# Screening crystals that contain nickel by density

Our target is a density of 7.10 g/cm³, with a tolerance of 0.10 g/cm³, somewhere among 12 crystals that contain nickel. We calculate the candidates one by one with MEAM in LAMMPS. Each candidate's mean atomic mass is known in advance. The values are:

```
candidate          mean atomic mass (u)
Ni5Pd (P2/m)                       66.6
FeCo2Ni (P4/mmm)                   58.1
Co3Ni2 (C2/m)                      58.8
Mn6FeNi7 (P4/mmm)                  56.9
Al2CoNi (Pmma)                     42.9
Ti3Ni4 (R-3)                       54.1
NiCu3 (Pmmm)                       62.3
Fe2CoNi (P2/m)                     57.3
NiPd (CsCl type)                   82.6
CrNi3 (I4/mmm)                     57.0
FeNi3 (R-3m)                       58.0
Ni8W (I4/mmm)                      72.6
```

The search is guided by a trend seen in earlier results for crystals that contain nickel. Those with a higher mean atomic mass mostly also have a higher density.

Our first calculation, for CrNi3, gives a density of 8.52 g/cm³. The target lies below this result, so the search continues with Al2CoNi, which has a lower mean atomic mass of 42.9 u. It yields 6.01 g/cm³. The result is below the target. We move to a crystal with a higher mean atomic mass, Ti3Ni4 at 54.1 u, and obtain 7.05 g/cm³. Since this matches 7.10 g/cm³ within the tolerance, the search ends with this crystal.